Notes on biaxial strain in the (010) plane and the target in-plane stress of TiVSiGe (Pm)

Goal for TiVSiGe (Pm): find the biaxial strain in the (010) plane that gives an in-plane stress of 2.2 GPa, to within 0.2 GPa. Runs are done in UPET at the PET-MAD-S 1.6 level. Calculations are limited to -1.6, -0.8, +0.8 and +1.6 %.

The first setting tried is −1.6 %, which gives −2.7 GPa.

More stretching needs more tensile stress. With the value too low, that points to −0.8 % as the next setting. Result: −1.3 GPa.

The step helped but fell short. Next is +0.8 %, with 1.1 GPa.

On a linear estimate the target lies at about +1.53 %. The closest setting that can be run is +1.6 %: 2.2 GPa.

That is within the tolerance of the target, so the search stops here.